Which of 15 crystals of space group P3m1 that contain selenium has a formation energy of -0.73 eV/atom, within 0.04 eV/atom? We calculate the formation energy one candidate at a time with vdW-DF-cx in SIESTA. The following table gives the known mean atomic mass for each candidate.

| candidate | mean atomic mass (u) |
|---|---|
| TaMoTeSe3 | 106.9 |
| MgCd2SeS2 | 65.4 |
| WMo2Te4Se2 | 116.0 |
| Ti4Te3Se3S2 | 72.9 |
| Ga4TeSe3 | 80.4 |
| TiTa2Mo2Se10 | 92.8 |
| Mg5CdSe6 | 59.0 |
| TiPt4Te6Se4 | 127.3 |
| Hf3Se2S4 | 91.3 |
| MgZnSeS | 50.2 |
| Hf2TiTa2Se10 | 103.8 |
| Pd4SnTe5Se5 | 105.1 |
| CoPb2TeSe2 | 126.5 |
| BeCdSeS | 58.1 |
| TiTa2Sn2Se10 | 95.8 |

Earlier results for crystals of space group P3m1 that contain selenium show that those with a higher mean atomic mass mostly have a higher formation energy, and this guides the choice.

The first candidate is WMo2Te4Se2, and its formation energy comes out at -0.30 eV/atom. We are above the target and move to a lower mean atomic mass: Hf3Se2S4, at 91.3 u, yields -1.68 eV/atom. By linear estimate from the last two results, the target lies near a mean atomic mass of 108.3 u. The closest remaining candidate, TaMoTeSe3 at 106.9 u, gives -0.60 eV/atom. The linear estimate through the last two points is a mean atomic mass of 105.0 u. The nearest candidate still open is Pd4SnTe5Se5, with 105.1 u. The result is -0.23 eV/atom. Pd4SnTe5Se5 does not follow the rule of thumb: its result moves away from the target. Other factors besides mean atomic mass play a part, and we keep searching. We are above the target and move to a lower mean atomic mass: TiTa2Sn2Se10, at 95.8 u, yields -0.67 eV/atom. A linear estimate from the last two results suggests a mean atomic mass of roughly 94.5 u. The closest remaining candidate is TiTa2Mo2Se10, with 92.8 u, whose calculation yielded -0.72 eV/atom. This is the crystal in question, and the search ends after six runs.